The task is to bring the volume per atom of Y2GaInO6 (P-6m2) to 13.617 Å³, within 0.030 Å³, by changing the pressure. Each run is a revPBE calculation in VASP 6.6.1. Only a fixed set of settings can be used. These are 0, 1.5, 3 and 6 GPa.

At 0 GPa, the first run gives 13.886 Å³. From physics we know that pressure lowers the volume per atom. The current value is too high, so we move to 1.5 GPa. The result is 13.742 Å³. By a straight line through the last two runs, the target lies near 2.8 GPa. The nearest setting is 3 GPa. It yields 13.606 Å³. It is within the tolerance. So three runs were enough to reach the target.